Looking for the pressure that gives O (C2/m) a density of 2.518 g/cm³ (within 0.020 g/cm³). Using r2SCAN+D3(BJ) in VASP 6.6.1. Settings are limited to 0, 1.5, 3, 4.5 and 6 GPa. Other values cannot be run.

At 0 GPa the value is 2.341 g/cm³.

3 GPa is next, because pressure raises the density and the value so far is too low. It gives 2.636 g/cm³.

By a straight line through the last two points, the target lies at about 1.8 GPa. The run at 1.5 GPa, the closest setting available, gives 2.515 g/cm³.

Close enough to 2.518 g/cm³. Search done after three runs.